**Matching a target band gap within a set of crystals of space group I4_1md**

Which of 12 crystals of space group I4_1md has a band gap of 2.5 eV, within 0.2 eV? To find out, we calculate the band gap for one candidate after another with HSE06@PBE in GPAW. The crystal structures used here had been relaxed beforehand with r2SCAN. We already have the mean atomic mass for all candidates, and it is listed here.

```
candidate,mean atomic mass (u)
SiGeO4,27.45
HfSiO4,45.10
TaAlO4,45.32
HfSnO4,60.20
In2TeS2,84.27
NbN,53.46
MgZnF4,27.61
TaRhO4,57.98
Al2TeS2,49.14
Ga2TeS2,66.23
NaLuSeS,77.25
TaN,97.48
```

Since earlier results for crystals of space group I4_1md show that those with a higher mean atomic mass mostly have a smaller band gap, we let the mean atomic mass guide which candidate comes next.

The search begins with TaAlO4, at 4.6 eV. That is too high, so a crystal with a higher mean atomic mass is next: NaLuSeS, whose mean atomic mass is 77.25 u. It gives 2.9 eV. The linear estimate from the last two results is a mean atomic mass of about 84.76 u, so we take In2TeS2, whose mean atomic mass of 84.27 u is nearest among those left. It gives 2.4 eV. That matches the target of 2.5 eV closely enough, and this crystal is the one the search was after.